For NaZnCO3F (P-6m2), we vary the pressure until the mean nearest-neighbour distance matches 1.611 Å within 0.001 Å. All runs use r2SCAN in VASP. The available settings are limited to 0, 2, 4 and 6 GPa.

The first run, at 0 GPa, gives 1.626 Å. So far the result is too high. From physics, pressure usually brings the atoms closer together. This points to 4 GPa, and the run gives 1.611 Å. This satisfies the tolerance, and the search concludes.